The question is at which biaxial strain in the (0001) plane the density of FeB2N3 (R32) comes to 3.72 g/cm³, within 0.01 g/cm³. It was answered by calculations with rev-vdW-DF2 using VASP. No settings other than -2.4, -1.6, -0.8 and 0 % can be used in the calculations.

At 0 %, the first calculation yielded 3.68 g/cm³. The result up to this point was too low. This, together with the fact that stretching a crystal usually lowers its density, led to -0.8 % being calculated next, and 3.72 g/cm³ was obtained. The value agrees with the target of 3.72 g/cm³ within the tolerance, and the search was therefore stopped after two runs.